We sought which of 13 films that contain oxygen has an electron affinity of 3.8 eV, within 0.1 eV, calculating the electron affinity one candidate at a time with HSE06 in the unnamed code. The crystal structures used in these calculations had previously been relaxed at the PBEsol level.

From earlier calculations, the band gap is available for all candidates. These values are listed below.

| candidate | crystal structure | film | band gap (eV) |
|---|---|---|---|
| MgGaInO4(11-20) | R3m | 8.4 Å | 3.347 |
| Cd2H2BrClO2(11-20) | P3m1 | 5.5 Å | 4.186 |
| Cu4SeO(110) | P-43m | 9.9 Å | 0.683 |
| La5Bi5S2O18(001) | – | 10 Å, S at the surface | 1.245 |
| La5Bi5Se2O18(001) | – | 10 Å, Se at the surface | 0.942 |
| GeO2(0001) | P3_121 | 5.7 Å | 3.516 |
| ZrTiO4(001) | P2/c | 5.1 Å | 4.219 |
| MgPbO3(11-20) | R3c | 10.8 Å | 2.038 |
| ScGaO3(11-20) | R3c | 10.3 Å | 4.849 |
| SrTiO3(100) | I4/mcm | 11.0 Å | 4.069 |
| Sr2ZrHfO6(100) | I4/m | 11.5 Å | 5.319 |
| MgTaNbO6(001) | P-42_1m | 9.2 Å | 3.308 |
| Zr2Ge4SeO11(10-11) | – | 12 Å, Se at the surface | 3.511 |

Among films that contain oxygen, a larger band gap has mostly gone with a smaller electron affinity in earlier results, and the choice of candidates is guided by this.

1. The first candidate is La5Bi5S2O18(001), with a calculated electron affinity of 5.3 eV.
2. As the result is too high, MgTaNbO6(001) was taken next because of its larger band gap, 3.308 eV, and it gives 5.5 eV.
3. This result for MgTaNbO6(001) goes against the rule of thumb, moving away from the target, and so the band gap cannot be all that matters. Being too high, this led us to a candidate with a larger band gap, namely Sr2ZrHfO6(100) (5.319 eV), for which the calculation gives 1.6 eV.
4. On a linear estimate, the target should be met at a band gap near 4.185 eV. Cd2H2BrClO2(11-20), with a band gap of 4.186 eV, is the nearest of the remaining crystals and gives 3.7 eV.

With this result, the search has found the crystal it was looking for, after four runs.